**Search for a target band gap in a set of crystals that contain magnesium**

The aim is to find, among 10 crystals that contain magnesium, a crystal whose band gap is 1.049 eV to within 0.100 eV. Candidates are calculated one after another using LDA in Quantum ESPRESSO. Prior to these calculations, all structures were relaxed using PBEsol. Each candidate is listed below together with its known mean atomic mass.

```
candidate           mean atomic mass (u)
Mg4H7F (Amm2)                         10
Na2MgSe2 (P-4m2)                      46
MgCdS2 (I-42d)                        50
Mg2HgO3 (I4/mmm)                      50
Mg2ZnO3 (I4/mmm)                      27
MgSiO3 (Cm)                           20
Mg2CdO3 (I4/mmm)                      35
KMgAs (P4/nmm)                        46
MgZn2Cd3Te6 (P31m)                   105
Mg3Cd3Sb4 (P-42m)                     90
```

Previous calculations on crystals that contain magnesium show that a smaller band gap is mostly found together with a higher mean atomic mass. The next candidate is chosen with this in mind.

The first result, for MgSiO3, is 1.696 eV. The value lies above the target. Moving to a higher mean atomic mass, the next choice is Mg2CdO3 (mean atomic mass: 35 u), with the result 1.103 eV. With this result inside the tolerance, the crystal is identified and the search stops.